For Si3Ge3N8 (Cc), the biaxial strain in the (001) plane is varied until the density reaches 4.15 g/cm³, within 0.01 g/cm³. Each value comes from PBE in the unnamed plane-wave code. Settings available for runs: -0.75, 0, +0.75 and +1.5 %. Intermediate values are not covered.

The search begins at 0 %, with a result of 4.20 g/cm³. The current result is too high, and stretching a crystal usually lowers its density. The search therefore moves to +1.5 % and obtains 4.11 g/cm³. The last two runs, joined by a straight line, point to about +0.83 %. The closest setting we can use is +0.75 %, giving 4.15 g/cm³. That is close enough to the target of 4.15 g/cm³, and no further runs are needed.